The question here is at which pressure the density of AlGa2P3 (I-4m2) reaches 3.514 g/cm³, within 0.020 g/cm³. I answered it with PBE calculations in CP2K 2026.2. The set of possible settings is 0, 2, 4 and 8 GPa, and no others can be run.

At 0 GPa, the first run gives 3.419 g/cm³.

So far the result is too low. Since pressure raises the density, the next setting should be 4 GPa. The run with 4 GPa gives 3.580 g/cm³.

The last two runs define a straight line. This line reaches the target at roughly 2.4 GPa. The run at the nearest setting, 2 GPa, gives 3.502 g/cm³.

This is within the tolerance. The search is complete.

The next table summarizes the runs. Each row is one run, in the order it was made.

```
pressure (GPa)	density (g/cm³)
0	3.419
4	3.580
2	3.502
```